# A search of crystals that contain germanium for a given maximum zone-centre phonon frequency without LO shift

The question to be answered is which of 10 crystals that contain germanium has a maximum zone-centre phonon frequency without LO shift of 2016.19 cm⁻¹, within 30.00 cm⁻¹. The maximum zone-centre phonon frequency without LO shift is calculated for one candidate at a time with PET-OMAD-S in UPET. The following values of the mean nearest-neighbour distance are available from earlier calculations.

| candidate | structure | mean nearest-neighbour distance (Å) |
|---|---|---|
| Rb2Ge2Br3Cl3 | P-4m2 | 2.85 |
| CaGeBH | P3m1 | 1.72 |
| Mg5Ge3H | I4/mcm | 2.33 |
| Ge5C | I-4m2 | 2.26 |
| Ge4SnPb4C | R3m | 2.58 |
| Si4GeC | P3m1 | 2.16 |
| Ba3Ge2 | P4_32_12 | 3.04 |
| Ge7C | Pmn2_1 | 2.23 |
| Mg4Si2GeSnN8 | P1 | 1.87 |
| Si3Ge3N8 | Cc | 1.76 |

Earlier results for crystals that contain germanium show that those with a larger mean nearest-neighbour distance mostly have a lower maximum zone-centre phonon frequency without LO shift. This is used to guide the choice of the next candidate.

1. A first calculation is made for Ge7C, giving 545.10 cm⁻¹.
2. The value lies below the target. A candidate with a smaller mean nearest-neighbour distance is therefore needed, and CaGeBH, with 1.72 Å, is calculated, giving 2021.70 cm⁻¹.

The crystal sought has thus been found, after two runs.